Reaching a set lattice parameter c in WP2 (C2/m) by varying the pressure

Goal: find the pressure at which WP2 (C2/m) has a lattice parameter c of 7.478 Å (±0.003 Å). All runs used PBE in VASP 6.6.1. Runs are only available at 0, 1.5, 3, 4.5 and 6 GPa.

A first run at 1.5 GPa gives 7.494 Å. Pressure usually shortens the lattice parameters. With the current value too high, that points to 3 GPa, and the run there gives 7.480 Å. That meets the target of 7.478 Å within the tolerance, so no further runs are needed.